Which of the 11 crystals of space group P3m1 that contain oxygen has a density of 7.5 g/cm³, within 0.1 g/cm³? To answer this, candidates were calculated one after another with rSCAN in VASP. Below, the candidates are listed together with their previously known mean atomic mass.

| candidate | mean atomic mass (u) |
|---|---|
| MgZnO2 | 30.42 |
| ZnCdO2 | 52.45 |
| MgHgO2 | 64.22 |
| ReWMoO9 | 50.83 |
| LaLuO3 | 72.38 |
| CaGeCO | 35.18 |
| BaSnCO | 71.01 |
| LaInO3 | 60.35 |
| LaScO3 | 46.37 |
| GeSnCO | 54.84 |
| La5AlO9 | 57.70 |

Earlier data for crystals of space group P3m1 that contain oxygen suggest that the mean atomic mass and the density vary together: where the mean atomic mass is higher, the density is mostly higher as well. The choice of candidates followed this pattern.

We began with ZnCdO2, for which the density was calculated to be 6.2 g/cm³.

The result lies below the target. The next candidate, MgHgO2, has a higher mean atomic mass (64.22 u) and gave 7.4 g/cm³.

This crystal thus satisfies the target of 7.5 g/cm³ and concludes the search.